## Tuning the mean nearest-neighbour distance of Al8Sb3As4N (P3m1) by pressure

For Al8Sb3As4N (P3m1), the pressure is sought at which the mean nearest-neighbour distance equals 2.406 Å to within 0.001 Å. The runs use PBEsol in VASP. Calculations can be done at 0, 0.5, 1 and 1.5 GPa and at no other setting.

Starting at 0 GPa, the result is 2.411 Å.
It is known that pressure usually brings the atoms closer together. With the current value too high, the search continues at 0.5 GPa, which yields 2.406 Å.
This is within the tolerance, and the search ends.